### Which of the crystals that contain magnesium has the wanted longitudinal speed of sound

From 12 crystals that contain magnesium, find one with a longitudinal speed of sound of 5.1 km/s, to within 0.1 km/s. Candidates are calculated singly with PET-OMat-S in UPET 0.3.1.

Known in advance is the mean atomic mass of every candidate:

```
candidate              mean atomic mass (u)
Mg2Cu4Te3S3 (P3m1)                    65.15
Mg5SeS4 (C2/m)                        32.87
MgZnCd6Se5S3 (Cm)                     78.45
Mg3Zn2Se2S3 (Cm)                      45.78
Mg3ZnSi4N8 (P1)                       22.67
MgCdHg3S5 (Imm2)                      89.88
MgSiAs2 (Pna2_1)                      50.56
MgCdTeSe (I2_12_12_1)                 85.82
MgSiP2 (I-42d)                        28.58
LiMgSn (half-Heusler)                 49.98
MgTe (rock salt)                      75.95
MgCd3HgS5 (R3m)                       72.24
```

Among crystals that contain magnesium, a higher mean atomic mass has mostly gone with a lower longitudinal speed of sound in earlier results, so the search uses this as a guide.

Starting with Mg2Cu4Te3S3, the result is 3.8 km/s. Too low. Next is LiMgSn, chosen for its lower mean atomic mass of 49.98 u, and it gives 4.0 km/s. Since the value is too low, the search moves to a lower mean atomic mass. The choice is Mg5SeS4 (32.87 u), which gives 6.8 km/s. A straight line through the last two results puts the target at a mean atomic mass of about 43.26 u. Of the crystals left, Mg3Zn2Se2S3 comes nearest (45.78 u) and gives 5.1 km/s. Match found. The search is complete after four runs.